## Matching a wanted minimum direct gap within crystals that contain arsenic

This search looks for a crystal with a minimum direct gap of 0.42 eV, within 0.07 eV, among 9 crystals that contain arsenic. Each candidate in turn gets a PBE calculation in GPAW 26.7.0. A relaxation with PBEsol precedes these calculations and supplies the crystal structures.

The following table gives the mean atomic mass of the candidates, known before the search.

```
candidate      structure  mean atomic mass (u)
AgAsF4              Cmmm                 43.13
AlIn3As4              Cm                 83.89
GaIn2As2P             Cm                 80.03
Ga8SbAs6P           Pmm2                 72.50
BAs          zinc blende                 42.87
Na3AsSe4         P-42_1c                 57.47
Al3GaSb2As2         Cmm2                 68.00
AlAs         zinc blende                 50.95
AlGa2As2P          I-4m2                 57.87
```

For crystals that contain arsenic, earlier results indicate that the mean atomic mass and the minimum direct gap mostly move in opposite directions. The search therefore picks candidates by their mean atomic mass.

1. The search begins with BAs. Its minimum direct gap comes out at 3.29 eV.
2. The result lies above the target. We move to a higher mean atomic mass and take AlIn3As4 (83.89 u), which yields 0.22 eV.
3. A linear estimate from the last two results points to a mean atomic mass near 81.22 u. The closest remaining candidate is GaIn2As2P, at 80.03 u, and it yields 0.22 eV.
4. Too low, so we turn to Ga8SbAs6P, whose mean atomic mass of 72.50 u is lower. It gives 0.42 eV.

That identifies the crystal in question, which ends the search after four runs.